**Selecting, from crystals of space group Cmc2_1, a crystal of given shear modulus**

Which of 14 crystals of space group Cmc2_1 has a shear modulus of 51 GPa, within a tolerance of 4 GPa? To answer this, the shear modulus of individual candidates is calculated in turn with MACE-MPA-0 in MACE 0.3.16. The mean nearest-neighbour distance of each candidate is known from earlier calculations and is listed in the following table.

| candidate | mean nearest-neighbour distance (Å) |
|---|---|
| Sr2YInSe5 | 2.80 |
| Al3AsN2 | 2.01 |
| Mg3Se2S | 2.52 |
| Si3SnC2 | 2.04 |
| Al3As2P | 2.41 |
| B3PN2 | 1.69 |
| Mg3Ge2O7 | 1.94 |
| Si2N2O | 1.68 |
| Si3N2O3 | 1.75 |
| MgZnCd2O4 | 2.05 |
| MgZnCdTeSe2 | 2.60 |
| ZrHf3Si4 | 2.57 |
| Sc2NbO5 | 2.03 |
| ZrMo2N3 | 2.17 |

In selecting candidates, use is made of the observation, based on earlier results for crystals of space group Cmc2_1, that a larger mean nearest-neighbour distance is mostly associated with a lower shear modulus.

For Mg3Se2S, the first crystal considered, the shear modulus comes out as 17 GPa. The result is below the target, which points to a crystal with a smaller mean nearest-neighbour distance. For MgZnCd2O4, with a mean nearest-neighbour distance of 2.05 Å, the value obtained is 28 GPa. Since the result falls short of the target, the next candidate is chosen with a smaller mean nearest-neighbour distance. This is Si3N2O3, with a mean nearest-neighbour distance of 1.75 Å, and its calculation yields 101 GPa. Drawing a straight line through the two most recent results, the target corresponds to a mean nearest-neighbour distance of roughly 1.96 Å. Among the candidates left, Mg3Ge2O7, with 1.94 Å, lies closest, and its calculation gives 91 GPa. The result is above the target, which points to a crystal with a larger mean nearest-neighbour distance. For Si3SnC2, with a mean nearest-neighbour distance of 2.04 Å, the value obtained is 50 GPa. This crystal is therefore the one that was sought, and the search ends after five runs.